Calculations with G0W0@PBE in ABINIT were used to find the biaxial strain in the (110) plane at which the band gap of GaAs (zinc blende) came to 1.026 eV, to within 0.010 eV. The geometries used here came from an earlier relaxation with PBEsol. Runs were available for -2, -1, 0 and +1 %, and only for these.

The first run, at 0 %, gave 0.998 eV.

The value was below the target. With one run only the direction was unknown, so -1 % was tried next, giving 1.066 eV.

No setting met the tolerance. The target of 1.026 eV lay between the results for the neighbouring settings -1 % and 0 %, but neither was close enough. The closest was 0 %, with 0.998 eV, and a straight line between the two results reached the target at about -0.4 %.